This search finds the biaxial strain in its plane for which TaS2 (single layer) reaches a mean nearest-neighbour distance of 2.4869 Å, with a tolerance of 0.0020 Å. Runs use r2SCAN in GPAW 26.7.0. Permitted settings for the runs are 0, +0.75, +1.5 and +3 %. Intermediate values are not available.

Run 1 is at 0 %: 2.4719 Å. Stretching a crystal usually moves its atoms apart. As the value is too low, +0.75 % is the next setting to try. It gives 2.4768 Å.

The last two runs, joined by a straight line, meet the target at roughly +2.30 %. The next run is at +3 %: 2.4919 Å. The target lies between the results at +0.75 % and +3 %. The next run, at +1.5 %, gives 2.4818 Å. Look at +1.5 % and +3 %. No other setting lies between them. The target of 2.4869 Å falls between their results. But both results miss the tolerance. So the search ends with +3 % as the closest, at 2.4919 Å. Drawing a straight line between the two results gives about +2.26 %.